# Selecting the biaxial strain in the (001) plane for a given density in Zn5SeS4 (I-4m2)

At which biaxial strain in the (001) plane does the density of Zn5SeS4 (I-4m2) come to 4.56 g/cm³, within a tolerance of 0.01 g/cm³? Calculations with PBEsol, carried out in VASP 6.6.1, are used to answer this. Runs were possible at -2.4, -1.2, 0, +1.2 and +2.4 % only, and the discussion below is confined to these settings.

A first run is made at 0 %, yielding 4.47 g/cm³.

At -1.2 %, the calculation gives 4.51 g/cm³. This setting was selected because the preceding value was too low and because stretching a crystal usually lowers its density.

A straight line through the last two results reaches the target at about -2.7 %. The nearest available setting is -2.4 %, which gives 4.56 g/cm³.

As this value is within the tolerance of the target, the search is concluded, having required three runs in total.